We search 10 crystals that contain oxygen for one whose density equals 3.4 g/cm³ within 0.1 g/cm³. Each candidate in turn gets a calculation with PW91 in VASP.

The table below lists the mean atomic mass of each candidate, which is already known:

| candidate | mean atomic mass (u) |
|---|---|
| NaTiO3 (P4mm) | 23.77 |
| WO3 (P4/nmm) | 57.96 |
| Y2TiPbO6 (R32) | 52.89 |
| LaYAl2O6 (P4/mmm) | 37.78 |
| Ba3SrNb2O9 (P-3m1) | 55.29 |
| Pb2SO5 (C2/m) | 65.81 |
| GeSnO4 (Cmmm) | 42.56 |
| Si3SnO8 (P2/m) | 27.58 |
| AlGa2InO6 (R3) | 37.72 |
| SrY2TiO6 (R32) | 40.93 |

Earlier results for crystals that contain oxygen guide the search. In these crystals, the density is mostly higher when the mean atomic mass is higher.

For LaYAl2O6, the first candidate, the calculated density is 5.9 g/cm³. This is too high, so the next candidate has a lower mean atomic mass: NaTiO3, with 23.77 u. It gives 2.9 g/cm³. From a straight line through the last two results, the target corresponds to a mean atomic mass of about 26.11 u. Of the crystals left, Si3SnO8 (27.58 u) fits best and returns 5.0 g/cm³. The results collected so far and the rule behind the search point to a mean atomic mass between 23.77 u and 27.58 u. The untried candidates do not reach into this window, so the search closes without a find. Of the crystals computed, NaTiO3 comes closest, with 2.9 g/cm³.